**Search for a specified defect formation energy among point defects in crystals that contain platinum**

Which of 11 point defects in crystals that contain platinum has a defect formation energy of -1.34 eV, to within 0.20 eV? To answer this, the defect formation energy is calculated for individual candidates in turn, using rVV10 in the unnamed plane-wave code.

The following table summarises the outward shift of the neighbours of the candidates, taken from earlier calculations.

| candidate | crystal structure | defect | mean outward shift of neighbours (Å) |
|---|---|---|---|
| PdPtSe4 | P2/m | Pd-on-Se antisite (next to 2 Pd and 1 Pt), cell of 24 atoms | -0.039 |
| TiPt2SnSe8 | P3m1 | Ti-on-Pt antisite (site 1 of 2), cell of 36 atoms | 0.044 |
| Pt3SnSe4S4 | P2/m | S vacancy (site 2 of 2), cell of 23 atoms | 0.040 |
| Hf2PtS6 | P-3m1 | Hf-on-Pt antisite, cell of 36 atoms | 0.149 |
| PdPt5Se12 | C2/m | Pt vacancy (site 2 of 3), cell of 35 atoms | -0.136 |
| Zr3PtTe4S4 | Pm | Zr vacancy (site 2 of 3), cell of 23 atoms | -0.142 |
| PtMo3Se8 | Pmm2 | Mo vacancy (site 2 of 3), cell of 23 atoms | -0.223 |
| TiNb2PtS8 | P3m1 | Nb vacancy (site 1 of 2), cell of 35 atoms | -0.050 |
| TaPt3Se4S4 | P3m1 | Se vacancy (site 4 of 4), cell of 35 atoms | -0.035 |
| Pt5Se8S2 | Cm | Pt-on-Se antisite (site 8 of 8), cell of 30 atoms | -0.044 |
| HfPtTe2Se2 | P3m1 | Hf vacancy, cell of 23 atoms | 0.021 |

Among point defects in crystals that contain platinum, a larger outward shift of the neighbours has in earlier results mostly gone with a lower defect formation energy. The choice of candidates is guided accordingly.

The initial candidate is the Nb vacancy in TiNb2PtS8, which gives 4.67 eV. With the result too high, a candidate with a larger outward shift of the neighbours is selected, namely the Hf-on-Pt antisite in Hf2PtS6 at 0.149 Å. It yields -2.84 eV. The result lies below the target, so the Ti-on-Pt antisite in TiPt2SnSe8 is taken next because of its smaller outward shift of the neighbours of 0.044 Å. It gives -1.44 eV. The search is therefore complete, with this crystal as the result after three runs.